Using r2SCAN+rVV10 in the unnamed plane-wave code, we calculate the formation energy of 12 crystals of space group Cmc2_1 one at a time until one comes to −0.415 eV/atom, within 0.100 eV/atom. For reference, the table below lists the volume per atom of every candidate, taken from earlier calculations.

| candidate | volume per atom (Å³) |
|---|---|
| GaIn2N3 | 14.0 |
| ZnPbF4 | 13.6 |
| ScInTe3 | 33.0 |
| NbAlO4 | 11.8 |
| Hf2GeN2O3 | 13.1 |
| Cu2GeSe2S | 20.1 |
| Hf3CoNiSi3 | 14.9 |
| Al2GaAs3 | 22.7 |
| TaAlO4 | 11.7 |
| GaInSeS2 | 23.3 |
| AlIn2N3 | 13.6 |
| Ga3AsN2 | 14.3 |

In earlier results for crystals of space group Cmc2_1, candidates with a larger volume per atom have mostly had a higher formation energy, which points the search in a useful direction.

We start with Hf3CoNiSi3, whose formation energy comes out as −0.877 eV/atom. That is too low, so next we take a crystal with a larger volume per atom: Cu2GeSe2S, whose volume per atom is 20.1 Å³. It gives −0.324 eV/atom. Since the result lies within the tolerance, this is the crystal sought and no further candidates need checking.